At what share of Si replaced by Sn is the lattice parameter b of Si3Ge3N8 (Pm) equal to 3.28 Å, within 0.01 Å? MACE-MPA-0 calculations in MACE give the answer. The search is limited to 0, 33.3, 66.7 and 100 %, as runs at other settings are not possible.

A run at 66.7 % yields 3.18 Å.
The value is below the target. With one run the direction is unknown, so a second run follows at 33.3 %. It gives 3.11 Å.
The last step moved away from the target, so the search turns to 100 % on the other side. It gives 3.28 Å.
That result is close enough to 3.28 Å. The search stops after three runs.